Finding the share of Ni replaced by Au at which Fe3Ni5 (P2/m) reaches a chosen density

At what share of Ni replaced by Au does the density of Fe3Ni5 (P2/m) come to 14.18 g/cm³, within 0.30 g/cm³? Calculations with LDA in VASP will settle this. We should keep in mind that runs can only be made at the following settings: 0, 40, 60, 80 and 100 %.

The first run, at 40 %, gives 12.59 g/cm³. We are too low, but one run does not show which direction raises the value. A second run at 0 % gives 9.32 g/cm³.

From a linear estimate based on the last two runs, the target should lie near 59 %. The run at 60 %, as close as the settings allow, gives 14.04 g/cm³. This is within the tolerance, and the search is complete after three runs.